Calculations with PBEsol in GPAW are used to find out at which biaxial strain in the (001) plane the minimum direct gap of YTaO4 (I-4m2) equals 2.96 eV, within 0.01 eV. Only the following settings are available for runs: 0, +0.8, +1.6 and +2.4 %.

The run at +2.4 % comes first and gives 2.87 eV. An initial calculation at the limit of the range gave a value below the target. Only settings in one direction are therefore left, and +0.8 % follows with 2.96 eV. We have reached the target of 2.96 eV within the tolerance, which ends the search.